The task is to find a minimum direct gap of 0.74 eV, within 0.06 eV, among 15 films that contain gallium. Candidates are calculated one at a time using PBEsol in the unnamed plane-wave code. Earlier calculations already provide the mean nearest-neighbour distance for every candidate, listed here.

| candidate | crystal structure | film | mean nearest-neighbour distance (Å) |
|---|---|---|---|
| Al2GaIn2As5(11-20) | R3m | 6.2 Å | 2.497 |
| Al3Ga2SbAs4(11-20) | R3m | 8.1 Å | 2.457 |
| SrAlGaS4(101) | P4/nbm | 9.2 Å | 2.311 |
| AlGa2N3(100) | Imm2 | 7.9 Å | 1.868 |
| MgGaInO4(11-20) | R3m | 8.4 Å | 1.956 |
| GaAlP2(010) | Pmc2_1 | 13.3 Å | 2.332 |
| Ga3SbAsP(11-20) | P3m1 | 8.1 Å | 2.423 |
| GaAgBrN(11-20) | R3m | 10.0 Å | 2.089 |
| Ga2InP3(10-10) | P6_3mc | 6.8 Å | 2.354 |
| GaIn3As4(010) | Cm | 6.3 Å | 2.542 |
| AlGa2In3As3P3(010) | Cm | 18.3 Å | 2.445 |
| GaCuSe2(110) | I-42d | 9.8 Å | 2.361 |
| Ga3In3Sb2As4(010) | Cm | 12.8 Å | 2.535 |
| Al2GaAs3(11-20) | P3m1 | 8.0 Å | 2.434 |
| GaIn2AsP2(010) | Cc | 12.3 Å | 2.429 |

The choice is guided by earlier results for films that contain gallium: where the mean nearest-neighbour distance is larger, the minimum direct gap is mostly smaller.

We begin with AlGa2N3(100), which gives 1.94 eV.

The result exceeds the target. We move to a larger mean nearest-neighbour distance and take SrAlGaS4(101) (2.311 Å), which yields 2.45 eV.

SrAlGaS4(101) did not follow the expected trend: its result lies further from the target. Other factors besides the mean nearest-neighbour distance matter, and the search continues. Since the value is above the target, we turn to GaIn3As4(010), with a larger mean nearest-neighbour distance of 2.542 Å. It returns 0.72 eV.

This crystal falls within the tolerance and is therefore the match. The search took three runs.